Calculations with GFN1-xTB in tblite serve to determine the biaxial strain in the (010) plane at which NbW2MoS8 (Pmm2) reaches a volume per atom of 17.3 Å³, within 0.1 Å³. Calculations can be carried out only at the following settings: -1, 0, +1 and +2 %.

The search starts at 0 %, which gives 17.0 Å³. Because stretching a crystal usually gives it more volume, a value that is too low indicates which side to search next. The choice is +1 %, giving 17.3 Å³. The search is complete, since this value is within the tolerance.